## Looking for the right longitudinal speed of sound among crystals that contain niobium

In this exercise, we search 10 crystals that contain niobium for one with a longitudinal speed of sound of 6.6 km/s, to within 0.1 km/s. Each candidate is calculated separately with SevenNet-0 in SevenNet 0.13.0. Before starting, here is the mean atomic mass of every candidate:

| candidate | structure | mean atomic mass (u) |
|---|---|---|
| TiNb2CN2 | P-6m2 | 45.62 |
| Nb2SiC | R-3m | 56.48 |
| TiNb2O6 | P-3m1 | 36.63 |
| Ti5NbN6 | P-3m1 | 34.69 |
| TaNbV2O10 | P4 | 38.27 |
| NbCrMoN3 | Imm2 | 47.15 |
| Nb2GeC | R-3m | 67.61 |
| NbSi2C3 | P3m1 | 30.85 |
| Nb2Se5 | I4/mmm | 82.95 |
| Na2TaNbO6 | R3 | 41.58 |

To choose the next candidate, we use a trend seen in earlier results for crystals that contain niobium: those with a higher mean atomic mass mostly have a lower longitudinal speed of sound.

Starting with Ti5NbN6, we get a longitudinal speed of sound of 8.7 km/s. We need a lower result, which points to a higher mean atomic mass. Nb2SiC, with 56.48 u, gives 6.5 km/s. This lies within the tolerance of the target, so we have found our crystal.